Finding the pressure that gives AlB3N4 (P-6m2) the wanted volume per atom

At which pressure does the volume per atom of AlB3N4 (P-6m2) reach 10.706 Å³, within 0.020 Å³? To answer this, we ran r2SCAN+D4 calculations in VASP 6.6.1. We only have calculations at 0, 0.5, 1 and 1.5 GPa, so those are the settings to choose from.

Starting at 1 GPa, we get 10.382 Å³.
The value so far is too low. Since pressure lowers the volume per atom, the next setting to try is 0.5 GPa, which gives 10.532 Å³.
From the last two runs, a linear estimate gives roughly -0.08 GPa. The next run is at 0 GPa, the nearest available, and gives 10.708 Å³.
That result is within the tolerance, which ends the search.